# Selecting from films with (110) faces by their work functions

The aim of this search is to find which of 11 films with (110) faces has a work function of 5.29 eV, within 0.08 eV. The work function is calculated with r2SCAN in GPAW for one candidate at a time. Earlier calculations provide the mean nearest-neighbour distance of each candidate, and the table below summarises them.

| candidate | crystal structure | film | mean nearest-neighbour distance (Å) |
|---|---|---|---|
| Li(110) | bcc | 9.7 Å | 2.9317 |
| NbP(110) | I4_1md | 4.7 Å | 2.4884 |
| PtRu(110) | P4/mmm | 9.5 Å | 2.6459 |
| BSb(110) | zinc blende | 5.5 Å | 2.2393 |
| VWSi2Ge2(110) | P4/mmm | 6.8 Å | 2.5312 |
| CdO(110) | rock salt | 6.6 Å | 2.2470 |
| NaBi(110) | P4/mmm | 19.2 Å | 3.2877 |
| Ag5Au4(110) | I4/mmm | 12.2 Å | 2.8862 |
| TaVRu2(110) | P4/mmm | 6.2 Å | 2.5818 |
| FeSi(110) | CsCl type | 9.7 Å | 2.3442 |
| RuGe(110) | CsCl type | 8.5 Å | 2.5575 |

For films with (110) faces, it is known from earlier results that the mean nearest-neighbour distance and the work function mostly move in opposite directions: those with a larger mean nearest-neighbour distance tend to have a smaller work function. This served as a guide in choosing.

The search begins with CdO(110), for which the calculation gives 5.04 eV. This is too low, so a crystal with a smaller mean nearest-neighbour distance is tried next: BSb(110), whose mean nearest-neighbour distance is 2.2393 Å. It gives 5.28 eV. This value meets the target within the tolerance, so this crystal is the one being looked for.